# Biaxial strain in the (100) plane as a control of the mean nearest-neighbour distance in NbRu3O8 (Cmmm)

This section locates, by SevenNet-l3i5 calculations in SevenNet, the biaxial strain in the (100) plane for which the mean nearest-neighbour distance of NbRu3O8 (Cmmm) equals 1.9922 Å within 0.0009 Å. Calculations are available only at -2, -1, 0, +1 and +2 %.

The calculation at 0 %, the starting point, gives 1.9865 Å. It is known that stretching a crystal usually moves its atoms apart. As the result was too low, the search moved to +1 % and obtained 1.9889 Å. Drawing a straight line through the last two results gives about +2.4 % for the target. At +2 %, the nearest setting available, the result is 1.9920 Å. The result meets the target of 1.9922 Å within the tolerance, ending the search after three runs.